To identify which of 11 sheets that contain tungsten reaches an effective hole mass of 3.610 mₑ within 0.030 mₑ, the effective hole mass is calculated candidate by candidate with rev-vdW-DF2 as implemented in VASP.

The following table lists the candidates together with their band gap, taken from earlier calculations.

```
candidate          form  band gap (eV)
W2TeSe3    single layer          1.442
WSe2       single layer          1.621
WMoTe2S2       3 layers          1.049
W2Te3Se    single layer          1.198
W2Se3S     single layer          1.633
WMoTeSe3   single layer          1.312
WMoO6      single layer          1.161
WMoS4      single layer          1.769
WMo3O12        2 layers          1.165
W2TeSe2S   single layer          1.452
WMoSeS3    single layer          1.745
```

Earlier results for sheets that contain tungsten show that those with a larger band gap mostly have a smaller effective hole mass. This trend was used to guide the choice of candidates.

For WMoO6, the first crystal calculated, the effective hole mass comes out as 1.201 mₑ. This result is too low, so a crystal with a smaller band gap is taken next: WMoTe2S2, with a band gap of 1.049 eV. It gives 3.607 mₑ. This crystal meets the target within the tolerance and is thus the one being looked for.